We now ask at which biaxial strain in the (100) plane the strain normal to the plane of Al5Ga2As7 (C2) reaches -1.8 %, to within 0.3 %, and we answer this with calculations using GFN1-xTB in tblite. Here the choice is limited: a run can be performed at -3, -1.5, +1.5 and +3 %, and at no other setting.

The search opens with a run at -3 %, which gives 3.2 %.

So far the result is too high. Physics tells us that a crystal that is stretched in a plane usually gets thinner across it, and following that hint we move to -1.5 %, where the value comes out at 1.6 %.

A straight line through the last two runs reaches the target at about +1.7 %. The nearest available setting is +1.5 %, which gives -1.6 %.

This meets the target of -1.8 % within the tolerance, which brings the search to an end.